**Tuning the volume per atom of Si3N4 (P31c) by biaxial strain in the (11-20) plane**

This section searches for the biaxial strain in the (11-20) plane that brings the volume per atom of Si3N4 (P31c) to 10.672 Å³, within 0.030 Å³. All runs use PET-OMat-S in UPET. Only the settings -1.5, 0, +1.5 and +3 % are open to us for calculations.

The first run, at +1.5 %, gives 10.887 Å³.

So far the result is too high. We know that stretching a crystal usually gives it more volume. This points to −1.5 %, which yields 10.455 Å³.

Drawing a straight line through the last two results, we place the target at about 0.0 %. At 0 %, the nearest setting we can use, the result is 10.667 Å³.

The result falls within the tolerance, so no further run is needed.